The task is to find the pressure at which TiAl (P4/mmm) has a lattice parameter a of 2.7841 Å. A result within 0.0030 Å counts. We use PBEsol in the unnamed plane-wave code. Our choice is limited to 0, 2, 4, 6 and 8 GPa. Any other setting is outside what we can compute.

Our starting point is 0 GPa. There the value is 2.7978 Å. We are too high at the moment. Recall that pressure usually shortens the lattice parameters. This points us to 2 GPa, which gives 2.7829 Å. This is close enough to the target of 2.7841 Å. We stop here.